This part looks for a crystal among 14 films that contain lanthanum whose density of states near the Fermi level is 0.64 states/eV per atom, with a tolerance of 0.06 states/eV per atom. Candidates are calculated one after the other with PBEsol, using Quantum ESPRESSO. The mean nearest-neighbour distance of each candidate is already known from earlier calculations and is listed in the table below.

```
candidate        crystal structure                     film  mean nearest-neighbour distance (Å)
LaRu2P2(101)                I4/mmm                    7.5 Å                                2.455
LaInPt(10-10)                P-62m                   13.2 Å                                2.874
LaMn2Si2(101)               I4/mmm                   11.1 Å                                2.469
La2Al3Au3(0001)                  –   9 Å, Au at the surface                                2.804
La2MgCd(110)                     –  11 Å, Mg at the surface                                3.284
LaRh2B2C(100)               I4/mmm                    5.8 Å                                1.910
LaPd3(111)              Cu3Au type                    4.8 Å                                2.801
La3Mg(111)              Cu3Au type                   11.6 Å                                3.433
SrLa(11-20)                      –  12 Å, Sr at the surface                                3.532
La3Ni2B2N3(100)             I4/mmm                    7.4 Å                                1.951
La2AuPt(010)                  Amm2                    3.9 Å                                2.849
La2Y(10-10)                      –   10 Å, Y at the surface                                3.463
LaCd(110)                        –  11 Å, Cd at the surface                                3.269
LaIr2Si2(100)               P4/nmm                    8.4 Å                                2.530
```

The choice of candidates was guided by a trend seen in earlier results for films that contain lanthanum: those with a larger mean nearest-neighbour distance mostly have a higher density of states near the Fermi level.

The first calculation is for LaCd(110) and gives 1.14 states/eV per atom.

The result lies above the target, so LaPd3(111) is tried next, as its mean nearest-neighbour distance is smaller (2.801 Å). It gives 0.35 states/eV per atom.

The last two results give a straight line. The target lies at a mean nearest-neighbour distance of about 2.973 Å. Of the candidates left, LaInPt(10-10) is closest (2.874 Å). It gives 0.78 states/eV per atom.

This is too high, so the next candidate has a smaller mean nearest-neighbour distance: La2Al3Au3(0001), with 2.804 Å. It gives 0.64 states/eV per atom.

The result is within the tolerance, which means this crystal is the answer, found after four runs.